# BaPO3 (P2_1/c) and strain along [100] under uniaxial stress: a step-by-step search for a wanted band gap

Our question is at what strain along [100] under uniaxial stress the band gap of BaPO3 (P2_1/c) reaches 6.66 eV, allowing a tolerance of 0.01 eV. To answer it, we run calculations with HSE06@PBE in GPAW 26.7.0. The geometry of each crystal was taken from a previous relaxation, which used PBEsol as its method. Only -1.5, 0, +1.5 and +3 % are available as settings for the runs, and any answer must be chosen from among them.

A first run at 0 % gives us 6.63 eV. So far the result is too low. With only one point we do not know which way the setting should move, so a second run at +3 % follows, giving 6.55 eV. A straight line through the last two runs reaches the target at about -1.1 %. The nearest setting available is -1.5 %, and it gives 6.66 eV. The result lies within the tolerance, which means the search is finished. Reaching 6.66 eV took three runs.